The pressure at which VPb2Se2ClO8 (P2_1) reaches a target lattice parameter b

This section looks at the lattice parameter b of VPb2Se2ClO8 (P2_1). We look for the pressure where it equals 5.3552 Å, within 0.0070 Å. All runs use PET-OMat-S in UPET. The runs are limited to 0, 2, 4 and 6 GPa.

At 0 GPa, the first run gives 5.3745 Å. The value so far is too high. We know that pressure usually shortens the lattice parameters. So the next run used 4 GPa. It gave 5.3084 Å.

We draw a straight line through the last two results. It meets the target at about 1.2 GPa. So we run at 2 GPa, the closest available setting, and get 5.3391 Å. The settings 0 GPa and 2 GPa are neighbours. The target of 5.3552 Å lies between their results. Neither result is within the tolerance. The closest one is 2 GPa, with 5.3391 Å. A straight line between the two results reaches the target at about 1.1 GPa.